The search asks which of 11 point defects in crystals that contain bismuth has a defect formation energy of 2.29 eV, within 0.10 eV. The defect formation energy is calculated with PET-MAD-S 1.6+D3(BJ) in UPET, one candidate at a time. Values of the maximum shift of a host atom for all candidates, taken from earlier calculations, appear in the following table.

| candidate | crystal structure | defect | max. shift of a host atom (Å) |
|---|---|---|---|
| BiSb3Te6 | Cm | Sb vacancy (site 3 of 3), cell of 29 atoms | 0.186 |
| Bi4Te3Se3 | R3m | Se vacancy (site 1 of 3), cell of 29 atoms | 0.097 |
| Bi2Sb2Te5S | Cm | Sb vacancy (site 1 of 2), cell of 29 atoms | 0.205 |
| BiSbSe3 | R3m | Bi-on-Sb antisite, −0.5% biaxial strain in the (0001) plane, cell of 35 atoms | 0.096 |
| Bi2Sb2Te3Se3 | R3m | Te-on-Bi antisite (next to 3 Se and 3 Te), cell of 30 atoms | 0.090 |
| BiSb | R3m | Sb-on-Bi antisite, cell of 32 atoms | 0.075 |
| BiSb3Te5Se | R3m | Se-on-Te antisite (site 2 of 5), cell of 30 atoms | 0.068 |
| BiSb3Te4Se2 | R3m | Bi-on-Sb antisite (site 2 of 3), cell of 30 atoms | 0.073 |
| Bi4Se3 | R-3m | Bi vacancy (next to 3 Bi and 3 Se), +0.8% biaxial strain in the (0001) plane, cell of 27 atoms | 0.310 |
| SrBiS2F | – | S vacancy (5-fold site), sheet, cell of 19 atoms | 0.656 |
| Bi3Sb3Te8Se | Cm | Sb-on-Bi antisite (site 2 of 3), cell of 30 atoms | 0.090 |

Earlier results for point defects in crystals that contain bismuth show that those with a larger maximum shift of a host atom mostly have a higher defect formation energy, and this guided the choice of candidates.

For the Sb-on-Bi antisite in BiSb, the first crystal tried, the result is 0.10 eV. Since the value lies below the target, the search moves to a larger maximum shift of a host atom and takes the Bi vacancy in Bi4Se3 (0.310 Å), which yields 1.51 eV. The result is too low. A crystal with a larger maximum shift of a host atom is chosen next, namely the S vacancy in SrBiS2F, with 0.656 Å, and the calculation gives 2.32 eV. This crystal is therefore the one the search was looking for, found after three runs.